The task is to find which of 9 crystals that contain hafnium has a Debye temperature of 319.3 K, within 10.0 K. The Debye temperature is calculated for one candidate at a time with LAK in VASP.

Earlier calculations give the following values of volume per atom for the candidates.

\begin{tabular}{lr}
\hline
candidate & volume per atom (Å³) \\
\hline
HfSiC2 (P-4m2) & 13.26 \\
HfO2 (fluorite) & 10.87 \\
SrHfSe3 (cubic perovskite) & 28.68 \\
HfN (rock salt) & 11.76 \\
HfPbO3 (cubic perovskite) & 14.26 \\
HfSi2GeO8 (Immm) & 9.48 \\
HfC (rock salt) & 12.67 \\
SrHfS3 (cubic perovskite) & 24.76 \\
SrHfO3 (cubic perovskite) & 14.07 \\
\hline
\end{tabular}

Within crystals that contain hafnium, earlier results associate a larger volume per atom mostly with a lower Debye temperature, which guides the choice.

Starting with HfO2, the calculated Debye temperature is 501.2 K. Since the value exceeds the target, the search moves to a larger volume per atom and takes HfPbO3 (14.26 Å³). Its result is 419.6 K. With the value too high, the next choice is SrHfS3, whose volume per atom of 24.76 Å³ is larger. The calculation gives 336.2 K. From the last two results, a linear estimate locates the target at a volume per atom of about 26.89 Å³. SrHfSe3, at 28.68 Å³, is the closest candidate left and gives 253.8 K. The search concludes with no crystal identified. By the guiding rule and the values obtained in four runs, the volume per atom of the wanted crystal should lie between 24.76 Å³ and 28.68 Å³. Among the candidates not yet tried, none has a volume per atom in that range. Of the results, SrHfS3 came closest, at 336.2 K.